An ionisation energy to order: choosing from films with (100) faces

Among 11 films with (100) faces, I looked for an ionisation energy of 7.602 eV to within 0.200 eV, calculating one candidate at a time with PBEsol in SIESTA 5.4.2.

Here is the mean nearest-neighbour distance of each candidate, as found in earlier calculations.

```
candidate        crystal structure                    film  mean nearest-neighbour distance (Å)
SiO2(100)                   rutile                   4.2 Å                                1.708
YClO(100)                   P4/nmm                   7.8 Å                                2.385
TiSiO4(100)                   Cmmm                   9.4 Å                                1.784
MgF2(100)                   rutile                  11.6 Å                                1.978
VBS4(100)                      I-4                   5.0 Å                                1.998
ZrHfO4(100)                  I-4m2                   8.1 Å                                1.990
Pb5Te2Se3(100)                C2/m                  12.7 Å                                2.936
Hf3Sn2O10(100)                   –  9 Å, Sn at the surface                                2.088
HfO2(100)                   Pca2_1                  10.4 Å                                1.999
KMg3Tl2Bi3(100)                  –  7 Å, Tl at the surface                                3.054
Li4AgCl5(100)               I4/mmm                   3.7 Å                                2.393
```

For films with (100) faces, earlier results show a clear tendency: a larger mean nearest-neighbour distance mostly comes with a lower ionisation energy. I let this guide the choice. I started with KMg3Tl2Bi3(100), which gives 4.245 eV. The result is below the target, so I picked Hf3Sn2O10(100), whose mean nearest-neighbour distance is smaller at 2.088 Å. It gives 5.415 eV. Falling short of the target, I turned to a crystal with a smaller mean nearest-neighbour distance, SiO2(100) at 1.708 Å. It gives 8.840 eV. A linear estimate points to a mean nearest-neighbour distance of roughly 1.845 Å. Among the remaining crystals, TiSiO4(100) is closest at 1.784 Å, and its result is 7.544 eV. That value is what I was looking for, so the search ends with this crystal.